# Selecting one of the crystals of space group I-4 by its minimum optical phonon frequency

Among 14 crystals of space group I-4, I searched for one whose minimum optical phonon frequency equals 161 cm⁻¹ to within 5 cm⁻¹, using PET-OMat-S calculations in UPET, one candidate at a time. Earlier calculations provide the bulk modulus for each candidate, as listed in the following table.

| candidate | bulk modulus (GPa) |
|---|---|
| LiAl2AgTe4 | 34.01 |
| Si4SnC5 | 186.39 |
| MgZnCd2Se4 | 46.73 |
| CdCuAgSiTe4 | 42.50 |
| TiSi4GeN8 | 219.04 |
| NaAl2AgTe4 | 32.65 |
| LiZnAsO4 | 54.36 |
| LiPbBO4 | 70.57 |
| MnGaCu2Te4 | 47.52 |
| Be4HgTe5 | 51.34 |
| ZnAg2SiTe4 | 41.26 |
| Na4VO4 | 34.05 |
| Mg4HgTe5 | 33.14 |
| HfSi5N8 | 219.98 |

Earlier results for crystals of space group I-4 show that those with a higher bulk modulus mostly have a higher minimum optical phonon frequency. I used this to guide the choice of the next candidate.

The minimum optical phonon frequency of ZnAg2SiTe4, the first candidate, is 27 cm⁻¹.

Since the result falls short of the target, the next candidate has a higher bulk modulus. I took Si4SnC5 (186.39 GPa) and obtained 223 cm⁻¹.

Because this is too high, I picked LiPbBO4 next, with a lower bulk modulus (70.57 GPa). The calculation yields 158 cm⁻¹.

That is within the tolerance of the target, and I stopped the search at this crystal.